# Matching a required band gap among crystals that contain silver

Among 9 crystals that contain silver, one with a band gap of 1.0 eV, within 0.1 eV, is sought. Calculations use PBE in VASP, one candidate per run. The candidates, with their known mean atomic mass:

| candidate | structure | mean atomic mass (u) |
|---|---|---|
| LiAg3Br4 | C2/m | 81.3 |
| AgSnN | P6_3mc | 80.2 |
| BaFeAgAs2 | I-4m2 | 90.2 |
| In2Ag4BrCl5 | P3m1 | 76.5 |
| Ag2RhRu | P4/mmm | 104.9 |
| Li3Ag3Sn2 | R3m | 72.7 |
| Ni3Cu2AgBi2 | Pmm2 | 103.6 |
| Na3Li2Ag3Se4 | Cm | 60.2 |
| MgAgF3 | cubic perovskite | 37.8 |

Earlier results for crystals that contain silver mostly pair a higher mean atomic mass with a smaller band gap. The next candidate is chosen on that basis.

Starting with Ni3Cu2AgBi2, the calculated band gap is 0.0 eV.

The result is below target. Next is In2Ag4BrCl5, with a lower mean atomic mass of 76.5 u, giving 1.5 eV.

Estimating linearly, the target corresponds to a mean atomic mass of about 85.5 u. LiAg3Br4, at 81.3 u, is run next and gives 1.2 eV.

The value is too high. BaFeAgAs2, whose mean atomic mass is higher at 90.2 u, gives 0.0 eV.

Search closed without a match after four runs. The results so far and the search rule indicate that the wanted crystal should have a mean atomic mass between 81.3 u and 90.2 u. None of the untried candidates falls in that interval. Closest result: LiAg3Br4, at 1.2 eV.